Density of In2Ir (Fddd) as a function of biaxial strain in the (010) plane

The aim is to set the biaxial strain in the (010) plane so that In2Ir (Fddd) reaches a density of 11.58 g/cm³, to within 0.02 g/cm³. Calculations with PBE in VASP are used for this. We can only run the calculations at -1.6, -0.8, 0, +0.8 and +1.6 %.

We start at 0 %. The result is 11.38 g/cm³. So far the value is too low. Since stretching a crystal usually lowers its density, the search moves to -0.8 %. The result is 11.47 g/cm³. Fit a straight line to the last two points. It meets the target at about -1.78 %. So the next run is at -1.6 %, the nearest setting, and gives 11.57 g/cm³. The target is met, so the search finishes.